We determine the biaxial strain in the (001) plane for which the minimum direct gap of W3MoO12 (P4) equals 0.32 eV within 0.04 eV, and we do so by running PBE calculations in VASP. For this question, the available settings are -1.5, -0.75, 0, +0.75 and +1.5 %, and we cannot compute any values in between.

We begin with a run at 0 %, which gives 0.44 eV. Because the result is too high and one run gives no direction, we add a run at −0.75 %, which yields 0.65 eV.

A linear estimate from the last two points puts the target at about +0.43 %. The closest setting available is +0.75 %, and it yields 0.23 eV. The target of 0.32 eV lies between the results for 0 % and +0.75 %, two neighbouring settings, but neither result falls within the tolerance. The closest is +0.75 %, with 0.23 eV. A straight line between the two results reaches the target at about +0.43 %.

To keep track of the steps, the table below sets out every run in the order in which it happens.

| strain (%) | minimum direct gap (eV) |
|---|---|
| 0 | 0.44 |
| −0.75 | 0.65 |
| 0.75 | 0.23 |